Effective hole mass across crystals of space group Cm: locating a match

The search covers 12 crystals of space group Cm. Goal: an effective hole mass of 0.145 mₑ, within 0.010 mₑ. Each candidate is run separately with LDA in VASP 6.6.1. Candidates and their minimum direct gap, from earlier calculations:

\begin{tabular}{lr}
\hline
candidate & minimum direct gap (eV) \\
\hline
AlGa2In3P6 & 1.0 \\
AlIn3P4 & 1.2 \\
Cs2Pb2Br3Cl3 & 1.5 \\
Si5Ge3 & 0.7 \\
ScAlN2 & 2.3 \\
Mg2HgSeS2 & 1.5 \\
GaAl3As4 & 1.0 \\
Ge5Te4S & 0.4 \\
Al2Cd3SiO8 & 1.2 \\
AlGa5AsP5 & 0.9 \\
Y2Sc4InN7 & 0.9 \\
HfTi2Pb3O9 & 2.3 \\
\hline
\end{tabular}

For crystals of space group Cm, a larger minimum direct gap has mostly come with a larger effective hole mass in earlier results, and the choice uses this.

Starting with Cs2Pb2Br3Cl3 gives 0.190 mₑ. Too high. A crystal with a smaller minimum direct gap comes next: Al2Cd3SiO8, at 1.2 eV. It gives 3.854 mₑ. The rule of thumb fails for Al2Cd3SiO8, whose result drifted from the target. More than minimum direct gap is at work. To bring the value down, the next candidate has a smaller minimum direct gap: Ge5Te4S (0.4 eV). It returns 0.058 mₑ. To bring the value up, the next candidate has a larger minimum direct gap: Si5Ge3 (0.7 eV). It returns 0.147 mₑ. With this result, the crystal sought is identified.